The task was to set the share of Bi replaced by Sb so that MgBi2O6 (P4_2/mnm) had a lattice parameter a of 4.814 Å, within 0.009 Å. Calculations with r2SCAN in the unnamed code answered it. Runs were possible only at 0, 25, 50, 75 and 100 %.

At 75 %, the first run gave 4.709 Å. This was too low. With one run only, the direction was unknown. A run at 50 % gave 4.757 Å. We drew a straight line through the last two results. It hit the target near 20 %. We ran the closest setting, 25 %, and got 4.797 Å. That moved toward the target, but too little. We went further, to 0 %. It gave 4.843 Å. The target of 4.814 Å fell between the results for 0 % and 25 %. These were neighbours among the settings. Neither came within the tolerance. The search found no setting. The nearest result was 4.797 Å, for 25 %. A linear estimate put the target at about 16 %.